Which of 11 films that contain tellurium has an ionisation energy of 4.9 eV, to within 0.1 eV, is determined by calculating one candidate after another with AM05 in SIESTA. Structural relaxation was carried out with PBEsol before the calculations reported here.

The candidates are listed below together with their band gap, taken from earlier calculations.

| candidate | crystal structure | film | band gap (eV) |
|---|---|---|---|
| Cd2Hg2Te3Se(11-20) | P3m1 | 9.1 Å | 1.34 |
| Ge3TeSeS(11-20) | P3m1 | 7.9 Å | 0.84 |
| SnPb2TeSe2(010) | Imm2 | 12.4 Å | 0.76 |
| Pb3Te2Se(110) | I4/mmm | 6.3 Å | 1.04 |
| ScZn2Te3H(11-20) | P-6m2 | 7.8 Å | 0.78 |
| Cd3Te2Se(100) | I-4m2 | 4.5 Å | 2.11 |
| GeSn4Te4Se(11-20) | R3m | 4.3 Å | 0.77 |
| YInTeSe(11-20) | R3m | 8.4 Å | 0.86 |
| GaCuTeS(11-20) | R3m | 7.9 Å | 0.80 |
| Zn5Te2Se2S(11-20) | R3m | 6.1 Å | 2.06 |
| CdHg2Te3(010) | Imm2 | 6.9 Å | 1.39 |

The choice of the next candidate was guided by earlier results for films that contain tellurium, according to which the ionisation energy mostly rises with the band gap.

Starting with SnPb2TeSe2(010), a value of 4.2 eV is obtained. This result is too low, so a crystal with a larger band gap is taken next: CdHg2Te3(010), with a band gap of 1.39 eV. It gives 5.0 eV. This crystal is thus the one sought, and no further candidates were calculated. In total, two runs were made.